The goal is a uniaxial stress of -1.4 GPa for WSeS (P3m1), with a tolerance of 0.3 GPa. We vary the strain along [11-20] under uniaxial stress and calculate each case with PET-MAD-S 1.6+D3(BJ) in UPET. Not every setting can be computed. The runs are limited to -1.5, -0.75, +0.75 and +1.5 %.

The search begins at -1.5 %, and this run gives -3.1 GPa. Here the result is too low. Since more stretching needs more tensile stress, we can tell where to look rather than guess. The next run uses +0.75 %, and it yields 1.7 GPa. From the last two points, a straight line predicts the target at roughly -0.70 %. At -0.75 %, the nearest available setting, we get -1.4 GPa. That value is near enough to the target, so we stop after three runs.